The aim was a density of 7.740 g/cm³ for WMo3Se8 (Pmm2), within 0.010 g/cm³, by varying the biaxial strain in the (010) plane. Calculations used CHGNet 0.3.0+D3(BJ) in the chgnet package. Only -1.5, -0.75, 0, +0.75 and +1.5 % are available as settings for the runs.

At 0 %, the result is 7.700 g/cm³.

The current result is too low. Because stretching a crystal usually lowers its density, the search moved to -0.75 %, which gave 7.764 g/cm³. No available setting reaches 7.740 g/cm³ within the tolerance. The two neighbouring settings -0.75 % and 0 % give results on either side of it. Of these, -0.75 % is closer, with 7.764 g/cm³. Linear interpolation places the target at about -0.47 %.